Task: find which of 9 single layers has an ionisation energy of 5.6 eV, within 0.1 eV. The ionisation energy is calculated for one candidate at a time, with PBE+D3(BJ) in GPAW 26.7.0. From earlier calculations, the band gap of every candidate is known. It is listed below.

```
candidate  band gap (eV)
Bi2Se3              0.93
GeSeS               0.00
ZrV2H2O6            2.76
MoS2                1.77
ZrSn3S8             0.76
SbI3                2.19
GaAgBr4             1.41
Y2Te2Se             0.81
Sb6Te8S             0.64
```

Earlier results on single layers are used here. In that group, the ionisation energy is mostly higher where the band gap is larger. The first run is on GaAgBr4. It gives 6.0 eV. Above target. Next candidate: Bi2Se3, whose band gap is smaller at 0.93 eV. Result: 5.9 eV. Too high. We choose Sb6Te8S, with a smaller band gap of 0.64 eV. It gives 4.9 eV. A linear estimate puts the target at about 0.84 eV in band gap. The nearest candidate left is Y2Te2Se, with 0.81 eV. Result: 5.7 eV. The target was 5.6 eV. This crystal meets it, so the search stops.